Finding the biaxial strain in its plane that gives WS2 (single layer) a chosen maximum zone-centre phonon frequency without LO shift

Runs with GFN1-xTB in tblite are used to find the biaxial strain in its plane that brings the maximum zone-centre phonon frequency without LO shift of WS2 (single layer) to 445.56 cm⁻¹, within 1.00 cm⁻¹. The choice is limited to 0, +0.75, +1.5 and +3 %, since runs are possible only there.

The search starts at 0 %, which gives 449.99 cm⁻¹. At the first setting, which lies at one end of those available, the value is too high. It follows that the next candidate is +1.5 %. This run gives 439.94 cm⁻¹. A linear estimate from the last two runs puts the target near +0.66 %. The closest available setting is +0.75 %, which gives 444.98 cm⁻¹. This meets the target of 445.56 cm⁻¹ within the tolerance after three runs.